### The band gap of PtS2 (CdI2 type) as a function of number of layers: locating a target value

The question is at which number of layers the band gap of PtS2 (CdI2 type) reaches 1.8 eV, within 0.1 eV. We answer it with optB88-vdW calculations in CP2K. Structural relaxation was done beforehand, with PBE+D3(BJ). Keep in mind that calculations are possible at 1, 2, 3 and 4 layers and at no other settings.

We begin with 4 layers, which yields 0.4 eV. Because the opening run was made at an extreme setting and already gave a value that is too low, the search can only move in one direction. We continue with 2 layers, which yields 0.8 eV. Since the last step moved toward the target but fell short, we continue in the same direction to 1 layer, which yields 1.8 eV. The result is within the tolerance, which completes the search. In total we made three runs.